The question here is which strain along [11-20] under uniaxial stress brings the mean nearest-neighbour distance of Al4Co3Ni (R3) to 2.3792 Å, within 0.0003 Å. We answer it with MEAM calculations in LAMMPS 22 Jul 2025. The choice is limited to the settings that can actually be calculated, namely -1.5, -1, -0.5 and 0 %.

At −1 %, the first calculation comes out at 2.3800 Å. With the current value too high, we can use a simple physical fact. Stretching a crystal usually moves its atoms apart. Following this, the search moves to −1.5 % and obtains 2.3792 Å. That is within the tolerance, so the search ends here after two runs.